Using LDA in GPAW 26.7.0, we look for the biaxial strain in the (100) plane that brings the band gap of Ga6AsP5 (Pmm2) to 1.01 eV, with a tolerance of 0.03 eV. All calculations start from crystal structures relaxed with PBE. The available settings are limited to -0.8, 0, +0.8 and +1.6 %.

Starting at 0 %, the result is 1.10 eV. Too high so far. To see which way the value moves, we make a second run at -0.8 %, which gives 1.24 eV. The last two runs, joined by a straight line, put the target at roughly +0.51 %. At +0.8 %, the closest setting to that, the result is 0.94 eV. The search ends without a match. The target of 1.01 eV falls between the results of the neighbouring settings 0 % and +0.8 %, yet both miss it by more than the tolerance. Of the two, +0.8 % comes closest with 0.94 eV. Drawing a straight line between them puts the target at about +0.45 %.